**Finding the strain along [111] under uniaxial stress that gives KCl (rock salt) a chosen uniaxial stress**

In this part I wanted to find out at which strain along [111] under uniaxial stress the uniaxial stress of KCl (rock salt) reaches 0.079 GPa, within 0.020 GPa. To answer this I ran calculations with PBE+D4 in CP2K 2026.2. My calculations are limited to the settings -1, -0.5, +0.5 and +1 %.

My first run, at -1 %, gave -0.165 GPa. The value so far was too low. Since more stretching needs more tensile stress, I moved to -0.5 %, which gave -0.085 GPa.

A straight line through the last two runs reaches the target at about +0.52 %. The nearest setting I could use was +0.5 %, and it gave 0.084 GPa. That is close enough to the target of 0.079 GPa, and the search ended after three runs.